Which of 9 crystals of four elements has a longitudinal speed of sound of 5.365 km/s, within 0.200 km/s? I calculate the longitudinal speed of sound with PBEsol in the unnamed plane-wave code, one candidate at a time. Earlier calculations give the volume per atom of each candidate, listed in the table below.

\begin{tabular}{lrr}
\hline
candidate & structure & volume per atom (Å³) \\
\hline
HfAlWC & P-6m2 & 14.4 \\
Al2InSbP2 & P3m1 & 24.8 \\
MgCu2SiSe4 & I-42m & 21.6 \\
MgZn2Te2Se & Cm & 27.5 \\
ScAlIn2N4 & Cm & 13.8 \\
Sr2TiNbO6 & P4/mmm & 12.4 \\
HfNb2Mo3N6 & P-62m & 10.4 \\
HfTiCN & P4/mmm & 10.8 \\
MgGa2Te3Se & P1 & 29.8 \\
\hline
\end{tabular}

Among crystals of four elements, a larger volume per atom mostly goes with a lower longitudinal speed of sound, as earlier results show. This tells me which candidate to try.

I begin the search with HfTiCN and obtain a longitudinal speed of sound of 7.448 km/s. Too high, so the next candidate should have a larger volume per atom. I pick MgCu2SiSe4, with 21.6 Å³, which gives 4.586 km/s. That is too low, so I turn to a crystal with a smaller volume per atom: HfAlWC, whose volume per atom is 14.4 Å³. It gives 5.451 km/s. This candidate is the one I wanted, found after three runs.